Among 9 crystals that contain oxygen, one is sought whose elastic constant C33 lies within 9.00 GPa of 249.57 GPa. Candidates are calculated one after the other, using LDA in CP2K 2026.2.

The formation energies of the candidates come from earlier calculations. They are as follows.

| candidate | structure | formation energy (eV/atom) |
|---|---|---|
| GaCuO2 | P4mm | -0.92 |
| Bi2SeO2 | I4/mmm | -0.98 |
| CaPbO3 | R-3 | -2.08 |
| AlInO3 | R3c | -2.56 |
| ScGaIn2O6 | R3 | -2.38 |
| ZnSeO4 | I4_1/a | -0.97 |
| CuPbO2 | P4mm | -0.90 |
| ZrGeO4 | I-4m2 | -2.74 |
| AlInCdO4 | R3m | -2.11 |

The choice is guided by earlier results for crystals that contain oxygen. In these, a higher formation energy mostly comes with a lower elastic constant C33.

The search starts with Bi2SeO2. The result is 134.06 GPa.

Too low. CaPbO3 is chosen next for its lower formation energy of -2.08 eV/atom. The result is 156.21 GPa.

Below the target. The search turns to ZrGeO4, whose formation energy is -2.74 eV/atom, a lower value. Its result is 273.35 GPa.

A linear estimate from the last two results gives a formation energy of about -2.61 eV/atom. The closest remaining candidate is AlInO3, at -2.56 eV/atom. The result is 255.51 GPa.

That is close enough to 249.57 GPa. This crystal is the one looked for.